For TaNbO4 (Cmmm), the pressure was sought at which the calculated lattice parameter b equals 6.952 Å within 0.004 Å. All runs used AM05 in SIESTA. At 0, 4, 8 and 12 GPa, and at no other setting, runs could be performed.

The first run, at 0 GPa, gives 6.986 Å. Given that pressure usually shortens the lattice parameters, and that the value so far is too high, the next setting is 8 GPa. It gives 6.925 Å. Next, 4 GPa is chosen as the available setting nearest to 4.5 GPa, where a straight line through the last two results meets the target. It gives 6.954 Å. Since this is within the tolerance, no further runs are needed, and the search is complete after three runs.